We look for the share of Zn replaced by Pb at which ZnTe (zinc blende) has a maximum zone-centre vibration frequency of 158 cm⁻¹, within 2 cm⁻¹, and run PBEsol calculations in the unnamed plane-wave code to find it. Only 0, 25, 50, 75 and 100 % are available as settings for the runs.

The first run, at 100 %, gives 105 cm⁻¹. We begin at the edge of the range and get a value that is too low. This leaves one direction open, so we continue with 50 % and obtain 157 cm⁻¹. This meets the target of 158 cm⁻¹ within the tolerance, which ends the search after two runs.